# Finding a target band gap among crystals that contain chlorine

This search goes through 10 crystals that contain chlorine, calculating the band gap of each in turn with PBE+D3(BJ) in GPAW, until one reaches 5.56 eV within 0.20 eV. Prior to these calculations, PBE was used to relax the structures. Listed below: the known mean atomic mass of all candidates.

```
candidate      structure  mean atomic mass (u)
Cs2LiLaCl6         Fm-3m                    62
CaClF           P6_3/mmc                    32
Cd2AsCl             P3m1                    84
Cs2InBiBr4Cl2     I4/mmm                    98
AuTe2Cl             Cmcm                   122
CsClO4             F-43m                    39
Cs2Ba2I3Cl3         Pmmm                   103
Ag6BrClO2         P4/mmm                    79
Au2BrCl           I4_1md                   127
Cs2LiLaCl6        P4/mmm                    62
```

Earlier results for crystals that contain chlorine show that those with a higher mean atomic mass mostly have a smaller band gap. This guides the choice.

For Cs2LiLaCl6 (P4/mmm), the first candidate, the band gap is 3.02 eV.

Below target, so the search moves to a lower mean atomic mass: CaClF at 32 u gives 5.54 eV.

That matches the target of 5.56 eV, so this is the crystal the search was looking for. Total: two runs.